Here we search among 9 films that contain germanium for a crystal with an ionisation energy of 4.626 eV, give or take 0.060 eV. Each candidate is calculated separately with TPSS in VASP 6.6.1. Before these calculations, the crystal structures had already been relaxed with a different method, PBEsol. For each candidate we also know the band gap from previous calculations. These values are collected in the following table.

| candidate | crystal structure | film | band gap (eV) |
|---|---|---|---|
| GeSe2(010) | Fdd2 | 21.6 Å | 1.58 |
| GeSe(11-20) | R3m | 15.7 Å | 0.60 |
| TiGeO4(001) | P2_1/c | 4.9 Å | 2.64 |
| Ge2TeS(010) | Cm | 10.0 Å | 0.58 |
| Y2HfGeO7(010) | Cm | 4.6 Å | 3.37 |
| GeSnTeSe(110) | P4mm | 5.9 Å | 0.89 |
| Ge4SnTe4Se(11-20) | R3m | 6.3 Å | 0.44 |
| Si3Ge2(110) | C2/m | 7.7 Å, H-capped | 1.54 |
| SiGe3(10-10) | P6_3mc | 13.7 Å, H-capped | 0.69 |

A helpful pattern comes from earlier results for films that contain germanium: when the band gap is larger, the ionisation energy is mostly higher too. We use this to decide where to look.

For GeSe(11-20), the first candidate, the result is 4.757 eV.

This is too high, so we next try a crystal with a smaller band gap: Ge4SnTe4Se(11-20), whose band gap is 0.44 eV. It gives 4.679 eV.

This crystal therefore meets the target of 4.626 eV within the tolerance, and the search stops after two runs.